## Pressure and the density of Y2CuO4 (I4/mmm)

The task is to find the pressure at which the density of Y2CuO4 (I4/mmm) reaches 5.995 g/cm³, within 0.020 g/cm³. PET-OMat-S calculations in UPET 0.3.1 provide the answer. The available runs cover 0, 2, 4, 6 and 8 GPa and no settings in between.

The search begins at 0 GPa, which gives 5.768 g/cm³. The current result is too low, and pressure raises the density. The search therefore tries 2 GPa next and obtains 5.850 g/cm³. A straight line through the last two runs reaches the target at about 5.5 GPa. The nearest available setting is 6 GPa, which gives 6.001 g/cm³. The run at 6 GPa returns 6.001 g/cm³, which meets the target of 5.995 g/cm³. We stop after three runs.